### Worked example: searching crystals of space group P4/mmm that contain silicon for a target formation energy

Let us find, among 9 crystals of space group P4/mmm that contain silicon, one whose formation energy is -0.34 eV/atom within 0.02 eV/atom. We calculate the candidates one by one with PBEsol in VASP 6.6.1.

Here is the mean nearest-neighbour distance of each candidate, taken from earlier calculations.

```
candidate,mean nearest-neighbour distance (Å)
ZrSiN2,2.2243
VWSi4,2.5409
SrMg4Si3,2.7244
CoNiSi4,2.3014
PdIrSi2,2.5928
CsLaSi2O6,2.0214
MnPt6Si,2.7211
PdRuSi2,2.5518
Ti2VSi,2.6576
```

To choose the next candidate, we use a trend from earlier results for crystals of space group P4/mmm that contain silicon: where the mean nearest-neighbour distance is larger, the formation energy is mostly higher too.

1. Our first calculation is for ZrSiN2, and it gives a formation energy of -0.73 eV/atom.
2. Being below the target, the result points to a larger mean nearest-neighbour distance. For CoNiSi4 (mean nearest-neighbour distance 2.3014 Å), the calculation gave -0.56 eV/atom.
3. This is too low, so a crystal with a larger mean nearest-neighbour distance is chosen next: VWSi4, with a mean nearest-neighbour distance of 2.5409 Å. It gives -0.50 eV/atom.
4. Since the result is too low, PdIrSi2 comes next. Its mean nearest-neighbour distance of 2.5928 Å is larger. The calculation gives -0.34 eV/atom.

So this crystal is the one we were looking for.